This section searches for the pressure at which Sr2TiSnO6 (P4/mmm) has a mean nearest-neighbour distance of 2.131 Å, within 0.002 Å. The runs use PBEsol in GPAW. At present, the runs are limited to 0, 3, 6 and 9 GPa.

The first run, at 9 GPa, gives 2.097 Å. So far the result is too low, and pressure usually brings the atoms closer together. This points to 6 GPa as the next setting. It gives 2.107 Å. Drawing a straight line through the last two results puts the target near -1.2 GPa. The closest setting on offer, 0 GPa, gives 2.130 Å. With the target of 2.131 Å met within the tolerance, the search ends.

The table below lists every run described above, in the order in which they were made.

| pressure (GPa) | mean nearest-neighbour distance (Å) |
|---|---|
| 9 | 2.097 |
| 6 | 2.107 |
| 0 | 2.130 |